Tuning the mean nearest-neighbour distance of Hg2SnSe4 (I-4) by biaxial strain in the (001) plane

For Hg2SnSe4 (I-4), at which biaxial strain in the (001) plane does the mean nearest-neighbour distance come to 2.6052 Å within 0.0004 Å? This is settled by MACE-MPA-0+D3(BJ) calculations in MACE. For reference, the available settings are -3, -2, -1 and 0 %, and no others.

The first run, at 0 %, gives 2.6084 Å.

−1 % was chosen next because stretching a crystal usually moves its atoms apart and the last value was too high. It comes out at 2.6054 Å.

Inside the tolerance, so no further runs are needed. Two runs in all.